**Finding the pressure at which SrRu2PbO6 (Fm-3m) reaches a target mean nearest-neighbour distance**

Calculations with MACE-MPA-0 in MACE were used to determine the pressure at which SrRu2PbO6 (Fm-3m) attains a mean nearest-neighbour distance of 2.152 Å, within 0.001 Å. Only the settings 0, 1.5, 3 and 6 GPa are accessible in the present set of runs.

The first run, at 6 GPa, gives 2.141 Å. At this stage the result was too low. It is known that pressure usually brings the atoms closer together, so 3 GPa was chosen next, giving 2.152 Å. This lies within the tolerance, and the search for 2.152 Å ended after two runs.